## Finding the biaxial strain in the (0001) plane that gives GaInO3 (R-3) a wanted mean nearest-neighbour distance

The question here concerns GaInO3 (R-3): what biaxial strain in the (0001) plane brings its mean nearest-neighbour distance to 2.031 Å, give or take 0.003 Å? Calculations with PBE, carried out in VASP 6.6.1, provide the answer. Runs can be made at 0, +1.2, +2.4 and +3.6 %, but not at values in between or beyond these.

The first run, at +1.2 %, gives 2.026 Å.

The result up to this point is too low. It is known that stretching a crystal usually moves its atoms apart, so the setting has to be shifted accordingly, and with +2.4 % the calculation gives 2.039 Å. Although the target of 2.031 Å lies between the results for +1.2 % and +2.4 %, which are neighbours among the available settings, neither result is within the tolerance, so no setting meets the requirement. The nearest is +1.2 %, giving 2.026 Å. Interpolating linearly between the two suggests that the target would be reached at roughly +1.7 %.